The density of K2HF (P4/mmm) is to be brought to 1.99 g/cm³ (tolerance 0.01 g/cm³) by varying the biaxial strain in the (110) plane. Each run uses PBEsol in the unnamed code. The calculations can be done at 0, +1, +2 and +3 % and at no other settings.

Run 1, at 0 %, gives 2.05 g/cm³. Value too high at this point. Because stretching a crystal usually lowers its density, the correction points toward +1 %. Run at +1 %: 2.02 g/cm³. From a linear estimate through the last two points, the target lies at about +2.0 %. The nearest setting available is +2 %, which gives 1.99 g/cm³. That meets the target 1.99 g/cm³ within tolerance. Search stopped after three runs.